We search 10 point defects in crystals that contain aluminium for one with a maximum gap near the Fermi level of 1.591 eV within 0.100 eV, calculating the maximum gap near the Fermi level with LAK in VASP for one candidate at a time. For each candidate, the distance to the site's neighbours is known from earlier calculations and appears in the table below.

```
candidate   crystal structure                                                                defect  mean distance to neighbours (Å)
BaAlSiH                  P3m1  Sn-doped, +0.5% biaxial strain in the (0001) plane, cell of 36 atoms                             1.92
ScAl2InN4                R-3m                                                              12.5% Si                             2.01
Sc2Al3GaN6               Amm2                                             O-doped, cell of 24 atoms                             2.22
MgAl2O4                   R3m                                             N-doped, cell of 28 atoms                             1.98
AlCl3                       –                                                         25% Ge, sheet                             2.48
Al4AsP3                 P-4m2                       25% Ge, +1.5% biaxial strain in the (001) plane                             2.46
Al3GaSb2P2              P-4m2                                             S-doped, cell of 32 atoms                             2.50
Al3Ga3AsP5               Pmm2                                            Sn-doped, cell of 24 atoms                             2.63
AlIn4As5                  R3m                                                                25% Cd                             2.70
Al3In2N5                 R-3m                                            Ti-doped, cell of 40 atoms                             2.23
```

The choice follows a trend from earlier results for point defects in crystals that contain aluminium: those with a larger distance to the site's neighbours mostly show a smaller maximum gap near the Fermi level.

The search begins with S-doped Al3GaSb2P2, which yields 1.049 eV. This is too low, so we turn to a crystal with a smaller distance to the site's neighbours: Al4AsP3 with 25% Ge, with 2.46 Å, gives 1.548 eV. The result identifies this crystal as the one sought.